## Screening of crystals that contain tantalum for a target mean nearest-neighbour distance

The target is a mean nearest-neighbour distance of 2.7519 Å, with a tolerance of 0.0400 Å, and the candidates are 12 crystals that contain tantalum. Their mean nearest-neighbour distance is calculated individually with PET-OMAD-S in UPET.

The mean atomic mass of each candidate is already known and is listed in the following table.

```
candidate         mean atomic mass (u)
TaMo2 (Fmmm)                       124
TaVO5 (Pmn2_1)                      45
TaVCN (P31m)                        64
TaSi3SnC3 (Pmm2)                    52
Ta2NbC3 (C2/m)                      82
HfTaC (R3m)                        124
TiTaC (Imma)                        80
HfTaMo2 (P4/mmm)                   138
TiTa2Si6 (C222)                     64
Ta2O5 (Pbam)                        63
TaNbCN (P4/mmm)                     75
HfTaCu2 (P-6m2)                    122
```

In earlier results for crystals that contain tantalum, the mean atomic mass and the mean nearest-neighbour distance mostly rise together, a higher mean atomic mass corresponding to a larger mean nearest-neighbour distance. This trend directs the search.

1. For TiTa2Si6, the first candidate, the calculation gives 2.5449 Å.
2. Being below the target, the result points to a crystal with a higher mean atomic mass. For Ta2NbC3, with 82 u, the calculation gives 2.2097 Å.
3. The result for Ta2NbC3 moved away from the target, contrary to the rule of thumb, so the mean atomic mass alone does not determine the outcome. The search continues. Being below the target, the result points to a crystal with a higher mean atomic mass. For HfTaMo2, with 138 u, the calculation gives 2.7840 Å.

This crystal is therefore the one sought, and the search ends.